**Finding a crystal with a set effective electron mass among crystals of four elements**

Goal: find among 11 crystals of four elements a crystal whose effective electron mass is 0.72 mₑ, within 0.02 mₑ. Each candidate was calculated separately with PBEsol in VASP 6.6.1.

The table below lists the minimum direct gap of each candidate, taken from earlier calculations.

| candidate | structure | minimum direct gap (eV) |
|---|---|---|
| CaMoSnO6 | P312 | 2.20 |
| NaTa2AgO6 | R3 | 1.95 |
| ZrGa2PbO6 | R32 | 2.60 |
| K2BiSbS4 | C2/m | 1.45 |
| NaLaGe2O6 | I-42m | 1.39 |
| InSiCN | P3m1 | 1.55 |
| Li8SnPbO8 | Amm2 | 1.86 |
| SiGe5Sn3C9 | P31m | 1.81 |
| Li6BiAsO8 | P2 | 1.99 |
| K2BiSbTe4 | C2/m | 1.24 |
| Ga2InAs2P | I-4m2 | 0.36 |

For crystals of four elements, earlier results indicated that the effective electron mass is mostly larger where the minimum direct gap is larger. The choice was guided by this.

1. We started with InSiCN, which gave 0.22 mₑ.
2. Too low. The next candidate, ZrGa2PbO6, had a larger minimum direct gap of 2.60 eV and came out at 0.73 mₑ.

That matched the target of 0.72 mₑ, and no further crystals were checked.